The search concerned 11 crystals that contain arsenic. An effective hole mass of 0.64 mₑ, with a tolerance of 0.01 mₑ, was to be found, and the candidates were calculated one at a time at the PBE level with PySCF.

The candidates are listed below together with their band gap, taken from earlier calculations.

| candidate | structure | band gap (eV) |
|---|---|---|
| AlGaInAsP2 | Pmm2 | 1.022 |
| Al3Sb2As | Imm2 | 1.059 |
| Al3AsP2 | Pmm2 | 1.385 |
| AlIn2AsP2 | P3m1 | 0.427 |
| Al3AsP2 | P3m1 | 1.431 |
| Al3In3SbAs3P2 | P31m | 0.600 |
| Al3AsP2 | Imm2 | 1.570 |
| PbSbAsO6 | P312 | 1.798 |
| Al4AsP3 | Amm2 | 1.419 |
| Al4SbAsP2 | Pm | 0.661 |
| Al2AsP | R3m | 1.493 |

In earlier results for crystals that contain arsenic, candidates with a larger band gap mostly showed a larger effective hole mass as well. The search is directed accordingly. A first calculation for Al3Sb2As gave 0.18 mₑ. Since the last result was too low, a candidate with a larger band gap was taken. For PbSbAsO6 (1.798 eV), 0.64 mₑ was obtained. The target of 0.64 mₑ is thus met within the tolerance, and the search is concluded after two runs.